The aim is to find the biaxial strain in the (001) plane at which the volume per atom of CaSe (rock salt) reaches 26.071 Å³, to within 0.070 Å³. The volume per atom is calculated with SevenNet-0 in SevenNet 0.13.0. Calculations are available only at the following settings: -1.2, 0, +1.2 and +2.4 %.

At 0 %, the first run yields 26.515 Å³. As the result to date is too high, and because stretching a crystal usually gives it more volume, the search moves to -1.2 %. This gives 26.064 Å³. As this falls within the tolerance, the search is complete. Between the runs, interpolation puts exactly 26.071 Å³ at about -1.18 %.